The goal is a minimum direct gap of 4.98 eV for NaBr (rock salt), give or take 0.01 eV. The question is what thickness of a film with (001) faces gets there. We use r2SCAN calculations in GPAW 26.7.0 to find out. The atom positions and cell shapes come from an earlier relaxation with PBE. Runs were possible at a fixed set of settings only. These were 6, 9.1, 12.1 and 15.1 Å.

At 9.1 Å, the calculation gives 5.02 eV.

The result is above the target. We need a second point to learn the direction. At 15.1 Å, we get 4.96 eV.

Since 9.1 Å and 15.1 Å fall on either side of the target, 12.1 Å comes next. It yields 4.99 eV.

That is within the tolerance, and the search ends.